Tuning the lattice parameter c of AlNiCu (Imma) by pressure

For AlNiCu (Imma), the pressure is varied until the lattice parameter c is 6.544 Å within 0.003 Å. All runs use LDA in CP2K. The available settings are limited to 0, 1.5, 3, 4.5 and 6 GPa.

At 0 GPa the result is 6.561 Å. The current value is too high. It is known that pressure usually shortens the lattice parameters. The next setting is therefore 3 GPa, giving 6.525 Å. By a straight line through the last two runs, the target lies near 1.4 GPa. At 1.5 GPa, the nearest available setting, the result is 6.543 Å. This is within the tolerance. The search is complete after three runs.